Using PBE in CP2K, we search 9 crystals of space group P-43m for one with a density of states near the Fermi level of 0.64 states/eV per atom, allowing a deviation of 0.01 states/eV per atom. Candidates are calculated one at a time. Before these calculations, the structures had been relaxed with another method, PBEsol. The table below lists the mean atomic mass of each candidate, which is already known.

\begin{tabular}{lr}
\hline
candidate & mean atomic mass (u) \\
\hline
Zn3Cu3P4 & 51.07 \\
Mg4OsN4 & 38.16 \\
Zn4OsN4 & 56.42 \\
Mg3Pd3As4 & 69.19 \\
Cd3Cu3P4 & 65.18 \\
Cu3Hg3P4 & 91.63 \\
Mg3Pt3As4 & 95.78 \\
Mg4ReN4 & 37.72 \\
Mg3Cu3P4 & 38.74 \\
\hline
\end{tabular}

We can narrow the search with a trend seen in earlier results for crystals of space group P-43m: those with a higher mean atomic mass mostly also have a higher density of states near the Fermi level.

We begin with Mg3Pd3As4. Its density of states near the Fermi level comes out as 0.54 states/eV per atom. The value falls short of the target, so we go to a higher mean atomic mass. For Cu3Hg3P4 (mean atomic mass 91.63 u), the result is 0.64 states/eV per atom. With a result this close to 0.64 states/eV per atom, this crystal is the answer, found after two runs.